At which biaxial strain in the (100) plane does the volume per atom of Ba2TiTaO6 (P4/mmm) reach 13.37 Å³, within 0.04 Å³? Calculations with PBE in VASP answer this. We are restricted to runs at -2, -1, 0, +1 and +2 %.

At 0 %, the first calculation gives 13.57 Å³. It is known that stretching a crystal usually gives it more volume. Since the value so far is too high, this points the search toward −2 %, and that setting gives 13.20 Å³. A linear estimate based on the last two runs gives about −1.1 %. Running at the nearest setting, −1 %, yields 13.38 Å³. No more runs are needed, since this result is within the tolerance of the target.